### Screening crystals that contain niobium for a target maximum zone-centre phonon frequency without LO shift

We look for a crystal among 12 crystals that contain niobium whose maximum zone-centre phonon frequency without LO shift is 362.67 cm⁻¹, to within 20.00 cm⁻¹. Each candidate is calculated in turn with PET-OMat-S, using UPET.

For each candidate, the mean nearest-neighbour distance is already known from previous calculations. The values are:

\begin{tabular}{lrr}
\hline
candidate & structure & mean nearest-neighbour distance (Å) \\
\hline
Ba2LaNbO6 & Fm-3m & 2.276 \\
NbV3C4 & Cmmm & 2.103 \\
ZrNbZn2 & Amm2 & 2.661 \\
NbRu2 & cubic Laves & 2.700 \\
TiNb3N4 & Imm2 & 2.211 \\
NbMo5N6 & P-3m1 & 2.179 \\
ZrTa2Nb2N5 & R3m & 2.213 \\
TaNbO4 & P-42\_1m & 2.014 \\
HfNbSi4 & Amm2 & 2.551 \\
TaNbAl6 & C2/m & 2.728 \\
TiNb4Ru5 & P4/mmm & 2.726 \\
NbReSi4 & C2/m & 2.636 \\
\hline
\end{tabular}

The choice of candidates is guided by earlier results for crystals that contain niobium, in which a larger mean nearest-neighbour distance mostly came with a lower maximum zone-centre phonon frequency without LO shift.

The first candidate is TiNb3N4, and its maximum zone-centre phonon frequency without LO shift comes out as 637.57 cm⁻¹. That is above the target, so we choose NbReSi4, whose mean nearest-neighbour distance of 2.636 Å is larger. It gives 418.01 cm⁻¹. This is too high, so a crystal with a larger mean nearest-neighbour distance is next: TaNbAl6, whose mean nearest-neighbour distance is 2.728 Å. It gives 349.71 cm⁻¹. This crystal is the one sought, and the search ends with three runs in total.